## Finding the pressure that gives Sr2TiSnO6 (P4/mmm) a chosen lattice parameter c

The goal here is to find the pressure at which Sr2TiSnO6 (P4/mmm) has a lattice parameter c of 7.91 Å, within 0.01 Å. We answer this with rigid-ion Morse, using LAMMPS. The set of allowed settings is limited to 0, 2, 4 and 8 GPa.

We start at 0 GPa. This gives 7.94 Å. To correct a value that is too high, we use the fact that pressure usually shortens the lattice parameters. This leads to 4 GPa, and the run gives 7.88 Å. A linear estimate from the last two runs puts the target near 2.0 GPa. The nearest setting we can use is 2 GPa. It gives 7.91 Å. This meets the tolerance, and the search finishes.

The table below lists all the runs described above, in the order in which they were carried out.

| pressure (GPa) | c (Å) |
|---|---|
| 0 | 7.94 |
| 4 | 7.88 |
| 2 | 7.91 |